The task is to find the biaxial strain in the (001) plane at which Zn2GaPN4 (I-4) has a mean nearest-neighbour distance of 1.790 Å, within 0.001 Å. I use HSE06 in the unnamed plane-wave code for the calculations. You can choose among 0, +1, +2 and +3 %, since these are the settings at which runs can be done.

My first run, at 0 %, gives 1.786 Å. The value so far is too low. Since stretching a crystal usually moves its atoms apart, I know which side to search on, and I try +2 % next. It gives 1.795 Å. The linear estimate from the last two runs is about +0.9 %. I use +1 %, the nearest available setting, which gives 1.790 Å. That is close enough to 1.790 Å, and the search ends.